# Selection by minimum direct gap within a set of crystals that contain selenium

The goal is to find, among 14 crystals that contain selenium, a crystal with a minimum direct gap of 1.6 eV. A deviation of 0.1 eV is accepted. The minimum direct gap of each candidate is computed separately with HSE03 in the unnamed code. The atomic positions and cell shapes were taken from a prior PBE+D3(BJ) relaxation. The known mean atomic mass of each candidate is given in the following table.

| candidate | structure | mean atomic mass (u) |
|---|---|---|
| Bi3SbTe3Se3 | R3m | 136.8 |
| Y2SeS2 | P-3m1 | 64.2 |
| As2Se3 | C2/m | 77.4 |
| LaBiSe2O | P4/nmm | 104.4 |
| Bi4Se3O3 | C2 | 112.1 |
| Sc2SeS2 | P-3m1 | 46.6 |
| W2Se3S | P3m1 | 106.1 |
| HfPtSe2S2 | P2/m | 99.3 |
| Sn2Se3S | P3m1 | 84.4 |
| ZnSnSe2 | R3m | 85.5 |
| WSeS | P-3m1 | 98.3 |
| In4TeSeS2 | P3m1 | 91.2 |
| Sc3SbTe3Se3 | Pm | 87.6 |
| Bi3SbTe3Se3 | Pm | 136.8 |

Within crystals that contain selenium, the mean atomic masses and minimum direct gaps from earlier results mostly move in opposite directions. A higher mean atomic mass thus points to a smaller minimum direct gap. This guides which candidate is tried next.

First, Bi4Se3O3 is calculated. The result is 1.2 eV.

This is too low. A crystal with a lower mean atomic mass is next: WSeS, with 98.3 u. It gives 2.1 eV.

The target is estimated at a mean atomic mass of about 106.0 u by a straight line through the last two points, and W2Se3S, with 106.1 u, is the closest remaining choice. It gives 1.6 eV.

This matches the target of 1.6 eV within the tolerance. It is the crystal that was sought.